Question: at what thickness of a film with (110) faces is the density of states near the Fermi level of Hf2Au (I4/mmm) equal to 1.324 states/eV per atom, within 0.020 states/eV per atom? Method: PBE calculations with VASP. The structures themselves were relaxed with PBEsol, not with the method used for the values. Only the settings 4.5, 6.8, 9.1 and 11.3 Å are available for runs.

The search begins at 6.8 Å, which gives 1.502 states/eV per atom. We are too high, and a single run says nothing about the direction. So we also run at 9.1 Å, which gives 1.317 states/eV per atom. That is close enough to the target of 1.324 states/eV per atom, and we are done after two runs.